### Al3Ni2Cu3 (P4mm): setting the lattice parameter a by pressure

Sought here is the pressure that gives Al3Ni2Cu3 (P4mm) a lattice parameter a of 2.9659 Å within 0.0050 Å. The values come from PBEsol in VASP. Runs are possible only at 0, 5, 10 and 15 GPa.

With 0 GPa as the starting point, the value is 3.0587 Å. The value so far is too high. Since pressure usually shortens the lattice parameters, the next run moves to 5 GPa, which gives 3.0228 Å. Drawing a straight line through the last two points puts the target near 12.9 GPa, so 15 GPa comes next and gives 2.9648 Å. The target of 2.9659 Å is met within the tolerance, and the search is complete after three runs.